**Band gap of crystals that contain magnesium: screening for a target value**

Target: band gap of 2.38 eV, within 0.20 eV, among 10 crystals that contain magnesium. Method RPBE, program GPAW, one candidate per run. Geometries: relaxed earlier with r2SCAN.

For every candidate the mean atomic mass is known beforehand. It is given below.

| candidate | structure | mean atomic mass (u) |
|---|---|---|
| MgCd2TeO6 | Fm-3m | 47.27 |
| MgPbSe2 | P6_3mc | 97.36 |
| Ba2MgTeO6 | Fm-3m | 52.26 |
| Sr4MgCdSi4O14 | P-4 | 34.31 |
| MgGe2TeO6 | Fm-3m | 39.32 |
| MgZnHgTe3 | Cm | 112.18 |
| MgHgSe2 | P6_3mc | 95.71 |
| Sr2MgSi2O7 | P-42_1m | 30.64 |
| Sr2MgTeO6 | Fm-3m | 42.31 |
| Mg4HgTe5 | I-4 | 93.58 |

In earlier results for crystals that contain magnesium, the band gap is mostly smaller where the mean atomic mass is higher. This was taken as a guide for the search among crystals that contain magnesium.

The search begins with Sr2MgSi2O7, which gives 4.92 eV. To bring the value down, Mg4HgTe5 is calculated (mean atomic mass 93.58 u, higher): 1.73 eV. This is too low, so a crystal with a lower mean atomic mass is taken next: Ba2MgTeO6, with 52.26 u. It gives 2.27 eV. With this result the search ends, since this crystal is the one being looked for.